# Adjustment of biaxial strain in the (001) plane to reach a prescribed volume per atom for Y6ScGaN8 (P2/m)

The biaxial strain in the (001) plane at which the volume per atom of Y6ScGaN8 (P2/m) reaches 14.3 Å³ within 0.1 Å³ is sought. It is determined by r2SCAN calculations with VASP. Results can be obtained at -3, -1.5, 0, +1.5 and +3 % and at no intermediate or additional settings.

The first run, at 0 %, gives 13.6 Å³.

It is known that stretching a crystal usually gives it more volume. With the current value too low, +1.5 % was therefore chosen next, and 14.0 Å³ was obtained.

Linear estimation from the last two runs gives about +2.6 %. The run is made at +3 %, the closest available, with the result 14.3 Å³.

This is within the tolerance, and the search ends.

The table below gives every run described above, in the sequence in which the runs were carried out.

| strain (%) | volume per atom (Å³) |
|---|---|
| 0 | 13.6 |
| 1.5 | 14.0 |
| 3 | 14.3 |